To find which of 11 crystals of three elements reached a maximum zone-centre phonon frequency without LO shift of 427.5 cm⁻¹, within 10.0 cm⁻¹, candidates were calculated singly with MACE-MPA-0 in MACE 0.3.16. For each candidate, the volume per atom was known from previous calculations. These values are collected in the following table.

| candidate | structure | volume per atom (Å³) |
|---|---|---|
| IrRuSi2 | Pmn2_1 | 14.00 |
| Pd4Si3Ge | Pm | 15.10 |
| InCd2O | Cmcm | 20.01 |
| MgZn5Te6 | Cm | 30.72 |
| Y3Sb2S | P-3m1 | 26.96 |
| NbRuO4 | I-4m2 | 12.56 |
| CdSnO3 | R32 | 13.37 |
| Ta3WC4 | Pm-3m | 10.98 |
| Ir8Si7Ge | R3 | 13.37 |
| ZnSn3S4 | P3m1 | 31.86 |
| Cu2AgIr | I-4m2 | 14.08 |

Previous calculations on crystals of three elements had shown a tendency for the maximum zone-centre phonon frequency without LO shift to be lower when the volume per atom was larger. That tendency guided which candidate came next.

The first candidate was CdSnO3, with a maximum zone-centre phonon frequency without LO shift of 600.5 cm⁻¹.

Too high, and the search moved to a larger volume per atom, choosing Y3Sb2S (26.96 Å³), which gave 206.9 cm⁻¹.

Fitting a straight line to the two latest results gave a volume per atom of about 19.34 Å³. The nearest remaining candidate, InCd2O with 20.01 Å³, yielded 296.0 cm⁻¹.

The value was too low, pointing to a smaller volume per atom. The next candidate, IrRuSi2 with 14.00 Å³, gave 422.5 cm⁻¹.

That was close enough to 427.5 cm⁻¹, so this crystal was the one the search had been looking for. It took four runs.